Screening crystals that contain tin for a chosen mean nearest-neighbour distance

We are looking for a mean nearest-neighbour distance of 1.9794 Å, within 0.0300 Å, among 10 crystals that contain tin. The mean nearest-neighbour distance is calculated for one crystal at a time, with PBE in VASP 6.6.1. We already know the mean atomic mass of every candidate, as listed below.

| candidate | mean atomic mass (u) |
|---|---|
| La2CuSnO6 (R-3) | 55.61 |
| Ge5SnN8 (F-43m) | 42.42 |
| SrY2SnO6 (R32) | 48.01 |
| Cu2AuSn (F-43m) | 110.69 |
| LiSn2As2 (R-3m) | 78.84 |
| BaTiSnPbO6 (Imm2) | 60.71 |
| ZnSnN2 (P3m1) | 53.03 |
| V3SnO8 (Immm) | 33.29 |
| MnRh2Sn (Heusler) | 94.87 |
| Pd5SnPb (R3m) | 122.57 |

For crystals that contain tin, earlier results show the mean atomic mass and the mean nearest-neighbour distance mostly rising together, so a higher mean atomic mass suggests a larger mean nearest-neighbour distance. That guides our choice.

As a first try we take La2CuSnO6. The calculated mean nearest-neighbour distance is 2.1438 Å.

Since the result exceeds the target, the next candidate has a lower mean atomic mass. This is SrY2SnO6 (48.01 u), which gives 2.1141 Å.

That's above the target. Next is V3SnO8, whose mean atomic mass is lower at 33.29 u, and it gives 1.9484 Å.

Using a linear estimate through the last two points, we aim for a mean atomic mass of about 36.04 u. That leads us to Ge5SnN8, with 42.42 u, and the result is 1.9851 Å.

That matches the target of 1.9794 Å, so the search ends with this crystal.